### Which biaxial strain in the (001) plane gives Ir2Se3 (Pbcn) the wanted volume per atom

The target is a volume per atom of 18.391 Å³ for Ir2Se3 (Pbcn), with a tolerance of 0.020 Å³. The setting varied is biaxial strain in the (001) plane. Each run is a SevenNet-0 calculation in SevenNet 0.13.0. The settings that can be computed are -1.5, 0, +1.5 and +3 %.

The first calculation is done at +1.5 %. It gives 18.718 Å³. A value that is too high calls for a change of setting. It is known that stretching a crystal usually gives it more volume. This points to 0 %. With 0 %, the value is 18.569 Å³.

A straight line through the last two runs reaches the target at about -1.8 %. The nearest available setting is -1.5 %. It gives 18.404 Å³. The search ends here, after three runs. The result is within the tolerance.